The question is simple to state: what thickness of a film with (11-20) faces gives ZnCdSe2 (P3m1) an ionisation energy of 5.858 eV, to within 0.007 eV? Calculations with PBE in GPAW provide the answer. For this question, I am limited to 4.2, 6.3, 8.4 and 10.5 Å.

I start with a run at 10.5 Å and obtain 5.734 eV. At the extreme setting I started from, the result was too low. With just one direction left open, 8.4 Å is next, and it gives 5.840 eV. The change was in the right direction, though not large enough. A run further on, at 4.2 Å, yields 5.984 eV. I now know the target lies between the results at 4.2 Å and 8.4 Å. Trying 6.3 Å, between those two, I get 5.858 eV. That is close enough to the target of 5.858 eV, and I stop after four runs.